Which of the crystals that contain calcium has the wanted maximum zone-centre phonon frequency without LO shift

Calculations with MACE-MPA-0 in MACE are used to find which of 14 crystals that contain calcium reaches a maximum zone-centre phonon frequency without LO shift of 767 cm⁻¹, within 20 cm⁻¹. We go through the candidates one by one.

Earlier calculations provide a useful starting point. The table lists the mean nearest-neighbour distance of every candidate.

| candidate | structure | mean nearest-neighbour distance (Å) |
|---|---|---|
| Ca2Zn3O5 | R3m | 2.0497 |
| CaTi2PbO6 | R3m | 1.9947 |
| CaCu2SnSe4 | I-4 | 2.5194 |
| CaZn5O6 | P3m1 | 2.0257 |
| Ca3Zn2O5 | R-3m | 2.2935 |
| CaLaAl2O6 | Fm-3m | 2.0531 |
| BaCa2PbO | P4/mmm | 2.7628 |
| CaHfTa2O8 | P2 | 1.9804 |
| CaLi6Cl8 | Fm-3m | 2.6350 |
| CaSn2PbO6 | I-42m | 2.1740 |
| Ca3HfMoO7 | I4mm | 2.1114 |
| Ca2LaIrO6 | R-3 | 2.1065 |
| CaReBiSb | I4/mmm | 2.9588 |
| Ca3GeSe4 | Pmmm | 2.9299 |

A trend from earlier results guides the choice. Among crystals that contain calcium, those whose mean nearest-neighbour distance is larger mostly have a maximum zone-centre phonon frequency without LO shift that is lower.

Our first calculation is for CaZn5O6. The maximum zone-centre phonon frequency without LO shift is 548 cm⁻¹.

We are below the target, so the next crystal should have a smaller mean nearest-neighbour distance. CaHfTa2O8 fits, with 1.9804 Å, and gives 813 cm⁻¹.

Too high. To bring the value down, we move to a larger mean nearest-neighbour distance. The next candidate is CaTi2PbO6 with 1.9947 Å, and it gives 811 cm⁻¹.

Let us take stock. The results so far, combined with the rule that guided our choices, say that the crystal we seek should have a mean nearest-neighbour distance between 1.9947 Å and 2.0257 Å. Checking the list of untried candidates, we find none in this range. The search therefore ends without a find. For comparison, the closest value seen across three runs was 811 cm⁻¹, for CaTi2PbO6.